Task: among 9 crystals of space group I-42d, find one with a Debye temperature of 274.34 K, within 10.00 K. I compute one candidate at a time, using PET-MAD-S 1.6 in UPET 0.3.1.

The mean atomic mass of each candidate is already known:

```
candidate	mean atomic mass (u)
ZnSiSb2	84.2
CuAsN2	41.6
CdSiAs2	72.6
CdSnAs2	95.2
BSi2As	35.5
CdGeAs2	83.7
CdSnP2	73.3
Zr2SiN4	38.1
CdPbAs2	117.4
```

I rely on a trend seen in earlier results for crystals of space group I-42d: a higher mean atomic mass usually means a lower Debye temperature. I begin with CdPbAs2 and get a Debye temperature of 185.99 K. Too low a result was obtained, and the next candidate, ZnSiSb2, was picked for its lower mean atomic mass of 84.2 u. Its result is 269.36 K. That is the crystal sought. I needed two runs to find it.